# Identification of a crystal with a given minimum direct gap among crystals of space group I-4

Among 13 crystals of space group I-4, one with a minimum direct gap of 6.2 eV, within 0.2 eV, was sought. The minimum direct gap was calculated for one candidate at a time with VASP at the HSE06 level. The geometries used were obtained from a preceding relaxation with r2SCAN. For all candidates, the mean atomic mass was known beforehand. The values are given below.

```
candidate   mean atomic mass (u)
AlAg2BS4                   47.72
AlIn2AsN4                  48.45
Si9C                       26.48
AlPO4                      20.33
Zr2SiGeO8                  34.26
BeHgSn2As4                 93.34
CdCu2GeTe4                102.82
InCu2BTe4                  95.39
ZrAlAgTe4                 105.21
InAsS4                     53.00
InCuGeSe4                  80.98
ScAlIn2N4                  44.70
GaAgSiSe4                  74.51
```

Earlier results for crystals of space group I-4 show that those with a higher mean atomic mass mostly have a smaller minimum direct gap. This is used to guide the choice of candidates.

For InAsS4, calculated first, the result was 3.4 eV. A result below the target was obtained, so AlPO4 was selected, having a lower mean atomic mass of 20.33 u. The calculation gave 7.7 eV. Drawing a straight line through the previous two results pointed to a mean atomic mass of about 31.73 u. Among those left, Zr2SiGeO8 (34.26 u) was closest. Its result was 6.1 eV. This crystal meets the tolerance and is recorded as the result of the search, which required three runs.